Goal: a band gap of 5.97 eV, with a tolerance of 0.06 eV. Candidates: 10 crystals that contain phosphorus. Method: r2SCAN+D3(BJ) in the unnamed code, one crystal per run. All crystals were relaxed with r2SCAN first.

Known in advance, the mean atomic mass of each candidate is listed below:

| candidate | structure | mean atomic mass (u) |
|---|---|---|
| AlIn3AsP3 | Cm | 67.4 |
| Ga3In3Sb2As2P2 | Pmn2_1 | 84.1 |
| CuP2 | P2_1/c | 41.8 |
| Cd2Sn2AsP3 | Cm | 78.8 |
| Al6As3P2N | Cm | 38.6 |
| MgSiP2 | I-42d | 28.6 |
| Ga3In4AsP6 | Cm | 66.4 |
| Ga5Sb2P3 | R3m | 68.5 |
| Ga3In3Sb2As2P2 | Pmm2 | 84.1 |
| CsPH2O4 | P2_1/m | 28.7 |

In earlier results on crystals that contain phosphorus, mean atomic masses and band gaps mostly move in opposite directions: a higher mean atomic mass, a smaller band gap. That guides the choice.

1. First up: CuP2. Result: 1.01 eV.
2. To bring the value up, the next candidate has a lower mean atomic mass: CsPH2O4 (28.7 u). It returns 5.98 eV.

With this result, the crystal sought is identified.